### The biaxial strain in the (0001) plane that gives WS2 (R3m) a chosen volume per atom

The volume per atom of WS2 (R3m) should come to 18.3 Å³, within 0.1 Å³. The biaxial strain in the (0001) plane that achieves this is sought with rev-vdW-DF2 in Quantum ESPRESSO. The available settings are -2.4, -1.2, 0, +1.2 and +2.4 %, and nothing in between can be run.

At +2.4 %, the first result is 18.6 Å³.

Because stretching a crystal usually gives it more volume, a value that is too high calls for a move toward 0 %. There the result is 18.0 Å³.

By a linear estimate, the target lies near +1.2 %. The next run uses the nearest setting, +1.2 %, and returns 18.3 Å³.

Here the search ends, since the result is within the tolerance.